**Finding the pressure at which AlGa5As4P2 (R3) reaches a target density**

For AlGa5As4P2 (R3), the pressure is varied until the density comes to 4.87 g/cm³, within 0.02 g/cm³. The calculations use PBEsol in VASP. The choice of setting is restricted to 0, 2, 4 and 6 GPa.

At 2 GPa, the result is 4.80 g/cm³. Value too low. The correction follows from the fact that pressure raises the density, so 4 GPa is run next and gives 4.91 g/cm³. No setting meets the tolerance. 2 GPa and 4 GPa are neighbours and bracket the target of 4.87 g/cm³, but neither result is close enough. The closest is 4 GPa, with 4.91 g/cm³. Linear interpolation between the two reaches 4.87 g/cm³ at about 3.3 GPa.